A target maximum atomic spin moment among crystals that contain europium

Calculations with PBE+U in VASP are run on one candidate at a time to find which of 9 crystals that contain europium has a maximum atomic spin moment of 6.71 μB, within 0.01 μB.

The following table lists the candidates together with their volume per atom, which earlier calculations had already provided.

| candidate | structure | volume per atom (Å³) |
|---|---|---|
| EuCo12B6 | R-3m | 10.07 |
| Eu3Ni2Si | Fd-3m | 22.43 |
| Eu2TeS | P4/mmm | 32.27 |
| Eu3BePd8 | P6_3/mmc | 19.12 |
| K4Eu2SnBi4 | Cm | 41.65 |
| Eu4In12Pd | Im-3m | 26.89 |
| Eu2AlSi | C2/c | 27.56 |
| EuZnCu12 | Fm-3c | 14.32 |
| EuNi5AsP2 | Cmcm | 14.04 |

Among crystals that contain europium, earlier results indicate that a larger volume per atom mostly goes with a larger maximum atomic spin moment, so the search was steered by the volume per atom of each candidate.

1. The search begins with Eu2AlSi, and the calculation gives 6.74 μB.
2. To bring the value down, the search turns to Eu3BePd8, which has a smaller volume per atom of 19.12 Å³. Its result is 6.74 μB.
3. Since the value lies above the target, the search moves to a smaller volume per atom and takes EuCo12B6 (10.07 Å³), which yields 6.66 μB.
4. A linear estimate from the last two results suggests a volume per atom of about 15.73 Å³. Among the crystals not yet calculated, EuZnCu12 is the closest, at 14.32 Å³, and its result is 6.71 μB.

With this the search ended, since this crystal meets the target of 6.71 μB, after four runs in total.